Question: at which strain along [001] under uniaxial stress does the minimum direct gap of BaCl2 (fluorite) reach 7.399 eV, within 0.004 eV? The answer is obtained from B3PW91 calculations in PySCF 2.15.1. The crystal structures were relaxed beforehand with PBEsol. Calculations are available only at 0, +0.5, +1 and +1.5 %.

Run 1: 0 %, result 7.478 eV. The value from the first run, taken at the outermost setting, was too high. This left one side of the range open, and +0.5 % was tried next, with the result 7.454 eV. The straight line through the previous two results meets the target at roughly +1.65 %, so the next run is at +1.5 %, the closest setting available. It gives 7.398 eV. This satisfies the tolerance for the target value 7.399 eV, and the search ends after three runs.